# Crystals that contain sulfur: screening by effective hole mass

Among 10 crystals that contain sulfur, one is sought whose effective hole mass equals 1.189 mₑ to within 0.030 mₑ. Candidates are calculated in turn with r2SCAN, using VASP. The table below gives, for each candidate, the minimum direct gap obtained in earlier calculations.

```
candidate,structure,minimum direct gap (eV)
CdPbSeS,P6_3mc,1.669
GeS2,P3_121,2.348
Li2GeS3,Cmc2_1,3.031
Al3CuAs2S2,P-4m2,1.641
Cd5HgSe2S4,P3m1,0.753
ZrPtSn2S8,C2/m,1.078
ZnHg2PbS4,R3m,0.779
Zn4Hg2Te4SeS,C2,0.638
Sr2SeS,P4/mmm,2.758
Ag2GeS3,Cmc2_1,1.112
```

Among crystals that contain sulfur, a larger minimum direct gap has generally gone together with a larger effective hole mass in earlier results, and the search makes use of this. Starting with CdPbSeS, one obtains an effective hole mass of 1.083 mₑ. This is too low, so a crystal with a larger minimum direct gap is taken next: GeS2, whose minimum direct gap is 2.348 eV. It gives 1.206 mₑ. This value agrees with the target of 1.189 mₑ within the tolerance, so this crystal is the one sought.